The goal is a volume per atom of 11.14 Å³ for NiCu (R-3m), give or take 0.03 Å³. The question is what biaxial strain in the (0001) plane gets there. We use EAM calculations in LAMMPS to find out. Runs were possible at a fixed set of settings only. These were -3.6, -2.4, -1.2 and 0 %.

A first calculation at 0 % gives 11.33 Å³. It is known that stretching a crystal usually gives it more volume. With the value too high, the search turns to -2.4 %. The result there is 10.93 Å³.

A linear estimate from the last two results points to about -1.1 %. We run the closest setting, -1.2 %, and get 11.13 Å³. The value is within the tolerance. No further runs are needed.

For reference, the table shows each run from the search above, in the order they were made.

```
strain (%)	volume per atom (Å³)
0	11.33
-2.4	10.93
-1.2	11.13
```